Out of 13 crystals of space group Cm that contain arsenic, which has a bulk modulus of 108.49 GPa, within 2.00 GPa? I computed candidates one after another with MACE-MPA-0 in MACE. Previous calculations provide the mean nearest-neighbour distance for each candidate, listed below.

<table>
<tr><th>candidate</th><th>mean nearest-neighbour distance (Å)</th></tr>
<tr><td>AlGaInSb2As</td><td>2.6038</td></tr>
<tr><td>TaNbWAsP2</td><td>2.4977</td></tr>
<tr><td>Al3In2As2P3</td><td>2.4332</td></tr>
<tr><td>AlGa2Sb2As</td><td>2.5749</td></tr>
<tr><td>Al2Ga3Sb3As2</td><td>2.5504</td></tr>
<tr><td>AlGa2Sb3As4P2</td><td>2.5107</td></tr>
<tr><td>Al6Ga2As7P</td><td>2.4529</td></tr>
<tr><td>Al4In3As6P</td><td>2.4882</td></tr>
<tr><td>Al3In2As3P2</td><td>2.4430</td></tr>
<tr><td>Ga2In6SbAsP6</td><td>2.5215</td></tr>
<tr><td>Tl3AsSe2S</td><td>2.6639</td></tr>
<tr><td>GaIn5AsN5</td><td>2.1455</td></tr>
<tr><td>GaB5Sb2As4</td><td>2.1438</td></tr>
</table>

Earlier results for crystals of space group Cm that contain arsenic show that a larger mean nearest-neighbour distance mostly goes with a lower bulk modulus, which guides the choice here.

The first candidate is Tl3AsSe2S, with a bulk modulus of 10.33 GPa. Too low. A smaller mean nearest-neighbour distance should help, so the next candidate is Al3In2As3P2, with a mean nearest-neighbour distance of 2.4430 Å. It gives 75.04 GPa. Fell short. Next, Al3In2As2P3, whose mean nearest-neighbour distance is smaller at 2.4332 Å, gives 77.52 GPa. As the value fell short of the target, GaIn5AsN5, whose mean nearest-neighbour distance is smaller at 2.1455 Å, was calculated next and gave 100.70 GPa. Too low. A smaller mean nearest-neighbour distance should help, so the next candidate is GaB5Sb2As4, with a mean nearest-neighbour distance of 2.1438 Å. It gives 108.99 GPa. GaB5Sb2As4 does it, with 108.99 GPa against the target of 108.49 GPa. Total: five runs.